Which of 15 films that contain nickel has a density of states near the Fermi level of 1.016 states/eV per atom, within 0.050 states/eV per atom? The density of states near the Fermi level is calculated with PBE in GPAW 26.7.0, one candidate at a time. The mean nearest-neighbour distance of each candidate is known from earlier calculations. The values are listed below.

```
candidate        crystal structure                     film  mean nearest-neighbour distance (Å)
AlNi3Si2(001)                    –   8 Å, Al at the surface                               2.2858
Ni2SiGe(110)                  Pmm2                    4.6 Å                               2.3497
CoNiGe2(010)                Pmc2_1                   17.9 Å                               2.3350
Ni3Sb2As4(111)                   –  10 Å, Sb at the surface                               2.5418
AlNi(001)                    P2_13                    4.6 Å                               2.3748
InNi2(001)                       –   7 Å, Ni at the surface                               2.4402
Al2NiPt(100)                Pmn2_1                    8.3 Å                               2.4952
MnNiSb(110)           half-Heusler                    4.2 Å                               2.4312
CoNiSi4(101)                P4/mmm                   12.4 Å                               2.3134
Ni2PdGe3(010)                    –  10 Å, Pd at the surface                               2.4057
Co3Ni2Si10(100)               C2/m                   11.0 Å                               2.3034
ZrNiGe2(100)                Pmn2_1                    3.9 Å                               2.5131
V2NiB3(001)                      –   9 Å, Ni at the surface                               1.9503
Ti2Ni(111)            antifluorite                   16.9 Å                               2.5210
Fe2NiW2(001)                     –    7 Å, W at the surface                               2.4874
```

The choice follows a trend seen in earlier results for films that contain nickel. Those with a larger mean nearest-neighbour distance mostly have a higher density of states near the Fermi level.

The search begins with Fe2NiW2(001), which gives a density of states near the Fermi level of 1.481 states/eV per atom. This is too high. So a crystal with a smaller mean nearest-neighbour distance is next: CoNiGe2(010), with a mean nearest-neighbour distance of 2.3350 Å. It gives 0.385 states/eV per atom. A straight line through the last two results puts the target at a mean nearest-neighbour distance of about 2.4227 Å. Of the crystals left, MnNiSb(110) comes nearest, with 2.4312 Å. It gives 0.660 states/eV per atom. This lies below the target. We therefore try InNi2(001), whose mean nearest-neighbour distance is larger, at 2.4402 Å. Its result is 1.023 states/eV per atom. This meets the target of 1.016 states/eV per atom, so the search ends here.